Using PBEsol in GPAW 26.7.0, we look for the share of Cd replaced by Mg that gives Cd6Te5Se (Cm) an effective hole mass of 0.311 mₑ, within 0.010 mₑ. Calculations are available only at the following settings: 0, 33.3, 50, 83.3 and 100 %.

A first calculation at 100 % yields 0.476 mₑ.

A value that is too high at the very edge of the range leaves only one side to search. Of the settings on that side, 83.3 % comes next. It gives 0.463 mₑ.

This is closer, but not yet close enough. Going further in the same direction, to 33.3 %, we obtain 0.274 mₑ.

Drawing a straight line through the last two results, we expect the target at about 43 %. The closest setting we can use is 50 %. It gives 0.332 mₑ.

The available settings do not allow the target of 0.311 mₑ to be met within the tolerance. The two neighbouring settings 33.3 % and 50 % bracket it, and 50 % comes nearer, with 0.332 mₑ. A straight line between their results meets the target at about 44 %.